### Finding the shear strain ε_xz that gives ZnSiP2 (chalcopyrite) a target shortest interatomic distance

This section finds the shear strain ε_xz that gives ZnSiP2 (chalcopyrite) a shortest interatomic distance of 2.232 Å. The tolerance is 0.001 Å. LDA calculations in the unnamed code are used. The available settings are 0, +0.4, +0.8, +1.2 and +1.6 %. No other settings can be run.

At +0.8 %, the first run gives 2.237 Å.

The result exceeds the target. With one point the direction is unknown, so we try 0 %, which gives 2.242 Å.

Drawing a straight line through the last two results gives about +1.60 %. At +1.6 %, the nearest setting, the result is 2.232 Å.

The result meets the target of 2.232 Å within the tolerance. The search ends after three runs.

The following table gives every run in sequence.

```
strain (%)	shortest distance (Å)
0.8	2.237
0	2.242
1.6	2.232
```